## Identifying a crystal with a specified density among crystals that contain calcium

The density of 10 crystals that contain calcium is calculated one candidate after another with r2SCAN-L in VASP 6.6.1, until one is within 0.20 g/cm³ of 3.30 g/cm³.

The following table gives the known mean atomic mass of every candidate.

| candidate | mean atomic mass (u) |
|---|---|
| CaCu2Sn2 (C2/m) | 80.9 |
| Ca2SeS (R-3m) | 47.8 |
| CaTiF6 (Fm-3m) | 25.2 |
| CaSiF6 (Fm-3m) | 22.8 |
| CaMnO2 (P4/mmm) | 31.8 |
| Ca2MgTe3 (Cc) | 81.2 |
| Ca2MgS3 (Cc) | 33.4 |
| CaCu2Sn2 (I4/mmm) | 80.9 |
| CaCu2Sn2 (P4/nmm) | 80.9 |
| CaAuSb (P6_3mc) | 119.6 |

For crystals that contain calcium, earlier results indicate that the density is mostly higher when the mean atomic mass is higher. This rule guided the next choice. The first candidate is CaAuSb, with a density of 7.90 g/cm³. Since the value is too high, the next candidate should have a lower mean atomic mass. Ca2SeS (47.8 u) is chosen and gives 3.27 g/cm³. Since the result agrees with 3.30 g/cm³, this crystal is the one that was looked for.